### Searching among crystals of space group P6_3mc for a given elastic constant C12

Calculations with PET-OMat-S+D3(BJ), carried out in UPET 0.3.1 for one candidate after another, are used to find which of 12 crystals of space group P6_3mc has an elastic constant C12 of 44.6 GPa within 5.0 GPa. For every candidate the formation energy is already known from earlier calculations. The table below collects these values.

```
candidate	formation energy (eV/atom)
GaInS2	-0.6304
NbGaC2	0.4203
Al2SeS	-0.7725
ZnPbTe2	-0.1755
GeSeS	-0.2375
In3As2P	-0.1632
NbInC2	0.6041
Al3As2P	-0.4550
VInC2	0.7122
GaSe	-0.5568
Ga2TeSe	-0.4078
TaInC2	0.5117
```

Within crystals of space group P6_3mc, earlier results show the elastic constant C12 mostly rising as the formation energy does, so that a higher formation energy points to a higher elastic constant C12. This guides the selection. The first candidate is VInC2, whose elastic constant C12 comes out at 142.1 GPa. This is too high, so a crystal with a lower formation energy comes next: GeSeS, with −0.2375 eV/atom. It gives 43.4 GPa. Since this falls within the tolerance, the search is complete and this crystal is the answer.